Target: a mean nearest-neighbour distance of 2.10 Å ± 0.03 Å, among 12 crystals that contain hafnium. Each mean nearest-neighbour distance is calculated individually with SevenNet-0 in SevenNet.

For all candidates, the mean atomic mass is known in advance:

```json
[
  {"candidate": "Hf3VO8 (Cmmm)", "mean atomic mass (u)": 60},
  {"candidate": "HfFePb (P-62m)", "mean atomic mass (u)": 147},
  {"candidate": "HfRuN2 (P-6m2)", "mean atomic mass (u)": 77},
  {"candidate": "BaHfSnPbO6 (P4/mmm)", "mean atomic mass (u)": 74},
  {"candidate": "HfTi2Nb2N5 (R3m)", "mean atomic mass (u)": 53},
  {"candidate": "Hf3Si3N8 (R3)", "mean atomic mass (u)": 52},
  {"candidate": "HfTe (WC type)", "mean atomic mass (u)": 153},
  {"candidate": "BaSrHf2O6 (Amm2)", "mean atomic mass (u)": 68},
  {"candidate": "Hf2Ti3MoN6 (Cm)", "mean atomic mass (u)": 57},
  {"candidate": "SrLiLaHf3O9 (P3m1)", "mean atomic mass (u)": 61},
  {"candidate": "HfTaNb2C4 (P-6m2)", "mean atomic mass (u)": 74},
  {"candidate": "Hf2V2Si3Ge (Pm)", "mean atomic mass (u)": 77}
]
```

The choice of candidate follows a trend seen in earlier results for crystals that contain hafnium: a higher mean atomic mass mostly comes with a larger mean nearest-neighbour distance. The search begins with HfFePb, whose mean nearest-neighbour distance is 2.75 Å. That is too high, so a crystal with a lower mean atomic mass comes next: BaHfSnPbO6, with a mean atomic mass of 74 u. It gives 2.25 Å. Joining the last two results by a straight line gives a mean atomic mass of about 52 u. Hf3Si3N8, with 52 u, is nearest among those left and yields 1.81 Å. A straight line through the last two results puts the target at a mean atomic mass of about 66 u. Of the remaining candidates, BaSrHf2O6 comes nearest (68 u) and gives 2.25 Å. A straight line through the two latest results suggests a mean atomic mass of about 63 u. The next run is for SrLiLaHf3O9, at 61 u, and gives 2.12 Å. This crystal meets the target of 2.10 Å within tolerance, so the search stops.